Mean nearest-neighbour distance across crystals of space group P-6m2 and the search for a target value

The question here is which of 11 crystals of space group P-6m2 has a mean nearest-neighbour distance of 2.183 Å, within 0.020 Å. The mean nearest-neighbour distance is calculated with r2SCAN in the unnamed code, one candidate at a time. Below, each candidate is listed with its mean atomic mass, which was known beforehand.

| candidate | mean atomic mass (u) |
|---|---|
| Ta2CN | 97.0 |
| W2SiGe | 117.1 |
| Ta3V2N5 | 71.5 |
| Nb2VN3 | 46.5 |
| AlInSn4N2 | 80.6 |
| VMo3N4 | 49.4 |
| Al4PS3N | 27.7 |
| HfTi2NbN4 | 52.9 |
| CrMo3N4 | 49.5 |
| Cu3Pt | 96.4 |
| NbMo2CN2 | 54.1 |

For crystals of space group P-6m2, earlier results suggest that the mean atomic mass and the mean nearest-neighbour distance mostly rise together: a higher mean atomic mass tends to mean a larger mean nearest-neighbour distance. I chose the candidates with this in mind.

The first candidate was AlInSn4N2, with a mean nearest-neighbour distance of 2.583 Å. That is too high, so the next candidate has a lower mean atomic mass: Nb2VN3, with 46.5 u. It gave 2.162 Å. A linear estimate from the last two results points to a mean atomic mass of about 48.2 u. I took VMo3N4, the nearest of those left with 49.4 u, and got 2.134 Å. With VMo3N4, the result went the wrong way, which shows that the mean atomic mass doesn't decide everything. I continued the search. Since the result is below the target, I moved to a higher mean atomic mass and took HfTi2NbN4 (52.9 u), which gave 2.165 Å. Since that is close enough to 2.183 Å, this crystal is the one the search was meant to find, and the search ends after four runs.